**Tuning the volume per atom of W2Sn2Te3S5 (P3m1) by biaxial strain in the (0001) plane**

Here we look for the biaxial strain in the (0001) plane at which the volume per atom of W2Sn2Te3S5 (P3m1) equals 22.34 Å³, within 0.04 Å³, based on r2SCAN+D3(BJ) calculations in GPAW. Runs are available only at the following settings: -1, -0.5, 0, +0.5 and +1 %.

The first run, at 0 %, gives 22.67 Å³. Going to -0.5 % is the natural next step, because the value is too high and stretching a crystal usually gives it more volume. The run at -0.5 % gives 22.49 Å³. The last two runs, joined by a straight line, give an estimate of about -0.92 %. The next run therefore goes to -1 %, the nearest available setting, giving 22.33 Å³. This result is close enough to the target of 22.34 Å³, and the search stops after three runs.